# Finding the biaxial strain in its plane that gives BiSb3Te4Se2 (single layer) a chosen film height

At what biaxial strain in its plane does the film height of BiSb3Te4Se2 (single layer) reach 7.147 Å, within 0.007 Å? We answer this with calculations using PBE in VASP 6.6.1. Only the following settings are available for runs: -0.5, 0, +0.5 and +1 %.

The first run, at 0 %, gives 7.169 Å. The value is above the target. With only one run we do not yet know the direction, so we try +1 % and obtain 7.098 Å. The linear estimate from the last two runs is about +0.31 %. The nearest setting we can use is +0.5 %, and it yields 7.134 Å. The available settings 0 % and +0.5 % are neighbours, and the target of 7.147 Å lies between their results, yet neither result is within the tolerance. The closest of the two is +0.5 %, with 7.134 Å. A straight line between the two results reaches the target at about +0.31 %.